### Matching a required Young's modulus within a set of crystals of three elements

For 14 crystals of three elements, the Young's modulus is calculated with PET-OMat-S+D3(BJ) in UPET 0.3.1, candidate by candidate, until one reaches 79.5 GPa within 6.0 GPa. Earlier calculations give the mean nearest-neighbour distance of each candidate, listed below.

| candidate | mean nearest-neighbour distance (Å) |
|---|---|
| Ga3InAs4 (P-4m2) | 2.49 |
| RbCdP (P4/nmm) | 2.96 |
| Ga2AsP (Pmn2_1) | 2.38 |
| InAgBr4 (P2_1/c) | 2.68 |
| MgMnSe2 (Cm) | 2.52 |
| In5BN6 (P31m) | 1.91 |
| NbAlO4 (I-4m2) | 1.93 |
| BaSbBr (Fdd2) | 3.11 |
| KHgSb (P6_3/mmc) | 3.11 |
| Mg4Te3Se (P-43m) | 2.66 |
| Ga2InAs3 (P6_3mc) | 2.49 |
| Sb6Te8Se (Cm) | 2.99 |
| As2Se3S11 (P-1) | 2.20 |
| TaNb2N3 (Cm) | 2.21 |

Among crystals of three elements, a larger mean nearest-neighbour distance mostly goes with a lower Young's modulus, according to earlier results. This guides the choice of candidates.

First calculated is Ga2AsP. Its Young's modulus comes out as 110.8 GPa. With the value too high, Ga2InAs3 follows, with a larger mean nearest-neighbour distance of 2.49 Å. It yields 78.1 GPa. The result is close enough to the target, and the search stops at this crystal.